Among 11 single layers, one is to be found whose electron affinity equals 4.93 eV within a tolerance of 0.10 eV. The candidates are calculated one after another, with revTPSS in VASP. The geometries were taken from an earlier relaxation carried out with PBE. Earlier calculations provide the band gap for every candidate, as given in the following table.

\begin{tabular}{lr}
\hline
candidate & band gap (eV) \\
\hline
MgCdI4 & 2.5 \\
Zr3Se5S & 0.7 \\
B2CS & 1.4 \\
GeSiC2 & 2.4 \\
SiGe3C4 & 2.3 \\
Si3GeC4 & 2.5 \\
Hf3TeSe2S3 & 0.6 \\
PtSn2S6 & 1.6 \\
SiC & 2.6 \\
GaAgBr4 & 1.6 \\
MgCd3I8 & 2.6 \\
\hline
\end{tabular}

Earlier results for single layers show that those with a larger band gap mostly have a smaller electron affinity. This is used to guide the choice of the next candidate.

The search is begun with B2CS, for which 3.31 eV is obtained.

As the result is too low, Hf3TeSe2S3 is taken next, its band gap of 0.6 eV being smaller. The calculation gives 4.91 eV.

This crystal meets the target within the tolerance, and no further candidates are examined after two runs.